**Search over biaxial strain in the (001) plane for a chosen density of Si3Ge (P-4m2)**

The density of Si3Ge (P-4m2) depends on the biaxial strain in the (001) plane. The aim is a value of 3.195 g/cm³, within 0.005 g/cm³. The runs use r2SCAN in GPAW. Calculations are available only at -2.4, -1.6, -0.8 and 0 %.

At 0 %, the first run gives 3.128 g/cm³. A result that is too low calls for a change of setting. The change is chosen because stretching a crystal usually lowers its density. -1.6 % is taken next. It yields 3.193 g/cm³. This value is close enough to the target. The search is complete.